Finding the thickness of a film with (110) faces that gives Co (fcc) a chosen mean nearest-neighbour distance

Here we search for the thickness of a film with (110) faces that brings the mean nearest-neighbour distance of Co (fcc) to 2.430 Å, to within 0.007 Å. Each trial is a calculation with SevenNet-0 in SevenNet. Only 3.7, 6.1, 8.6 and 11 Å are available as settings for the runs, and any answer must be chosen from among them.

To get started, we calculate at 8.6 Å and obtain 2.446 Å. The value is above the target. Since one run does not show the direction, we try 11 Å next and get 2.449 Å.

Moving that way took us further from the target, so we try 3.7 Å on the other side instead and get 2.260 Å. The target now lies between the results at 3.7 Å and 8.6 Å, so the next run is at 6.1 Å, which lies between them. It gives 2.429 Å. The result lies within the tolerance, which means the search is finished. Reaching 2.430 Å took four runs.